At which share of Mn replaced by Ti does MnB2 (P6/mmm) reach a mean nearest-neighbour distance of 1.9602 Å, within 0.0030 Å? We answer that by running PBE calculations in the unnamed plane-wave code. The runs are limited to 0, 33.3, 66.7 and 100 %, with nothing in between.

Our first run is at 33.3 %, and it comes out at 1.9151 Å.

The value is below the target, but one run doesn't tell us which way to move. At 100 % we get 1.9602 Å. That lands inside the tolerance around the target of 1.9602 Å, so we stop.